A scan over the biaxial strain in the (0001) plane to reach a wanted volume per atom for NiPd (P-3m1)

This search asks which biaxial strain in the (0001) plane gives NiPd (P-3m1) a volume per atom of 12.605 Å³, within 0.020 Å³. The calculations are done with PBEsol in VASP. Runs can be done at -3, -2, -1 and 0 %, but not at any setting in between or beyond.

At 0 %, the first result is 12.732 Å³.

The current result is too high. Given that stretching a crystal usually gives it more volume, the setting -2 % is the sensible next step, and it yields 12.474 Å³.

A straight line through the last two runs reaches the target at about -1.0 %. The nearest available setting is -1 %, which gives 12.607 Å³.

This result is close enough, so no further runs are needed.